A density of 2.629 g/cm³, within 0.010 g/cm³, was sought for AlB5P3N3 (Amm2) by varying the pressure. All runs were performed with PBE+D3(BJ) in VASP. Calculations can be performed only at the following settings: 0, 1.5, 3 and 6 GPa.

The search was begun at 0 GPa, where 2.535 g/cm³ was obtained.

The result up to this point was too low. This, together with the fact that pressure raises the density, led to 1.5 GPa being calculated next, and 2.624 g/cm³ was obtained. As this falls within the tolerance, no further settings were examined.